Here we want to know what uniaxial strain along z brings the band gap of SnO2 (rutile) to 1.44 eV, within a tolerance of 0.02 eV. Each step is a calculation with LDA using the unnamed plane-wave code. Before you choose, check which settings are available. The calculations exist only for -3, -2.4, -1.8, -1.2, -0.6 and 0 %.

To begin, a run at 0 % yields 1.16 eV. At this point the search has one direction open: the first run used an end setting and its value was too low. So -1.2 % is next, and it gives 1.33 eV. Next, we draw a straight line through the last two points. It meets the target near -1.98 %, so we run at -1.8 %, the closest setting, and get 1.41 eV.

Since the last step helped but did not go far enough, we continue to -3 %, which yields 1.58 eV. The runs at -3 % and -1.8 % enclose the target, so we try -2.4 % between them. The result is 1.50 eV. No setting gives a result within the tolerance. The two neighbours -2.4 % and -1.8 % have results on either side of the target of 1.44 eV, and -1.8 % is the closer of them with 1.41 eV. A straight line between the two results would meet the target at about -2.00 %.